## Choosing the strain along [001] under uniaxial stress that gives CoSi (P2_13) a target minimum optical phonon frequency

We search for the strain along [001] under uniaxial stress that gives CoSi (P2_13) a minimum optical phonon frequency of 175.58 cm⁻¹ within 0.60 cm⁻¹. The minimum optical phonon frequency is calculated with MACE-MPA-0 in MACE. Only the settings -1, 0, +1 and +2 % are available for calculation.

The first run, at +1 %, gives 171.72 cm⁻¹. The result is below the target. A second run at +2 % is needed to find the direction. It gives 165.82 cm⁻¹. The last two runs, joined by a straight line, point to about +0.3 %. The closest available setting, 0 %, gives 175.79 cm⁻¹. The deviation from 175.58 cm⁻¹ is within the tolerance. In total, the search took three runs.

Every run described above appears in the table below, listed in the order it was made.

| strain (%) | min. optical phonon at Γ (cm⁻¹) |
|---|---|
| 1 | 171.72 |
| 2 | 165.82 |
| 0 | 175.79 |